## Search over pressure for a target minimum direct gap of BaO (rock salt)

For BaO (rock salt), the pressure is sought at which the minimum direct gap equals 1.907 eV to within 0.009 eV. The runs were made in VASP with revTPSS. Only the settings 0, 1, 2 and 4 GPa are available for the runs.

A first run was made at 0 GPa, giving 2.009 eV.

As the value from the first run, made at the edge of the available settings, was too high, only settings on one side are left to be considered. The run with 2 GPa gives 1.913 eV. The value is accepted, since it falls within the tolerance of the target. The search ends after two runs.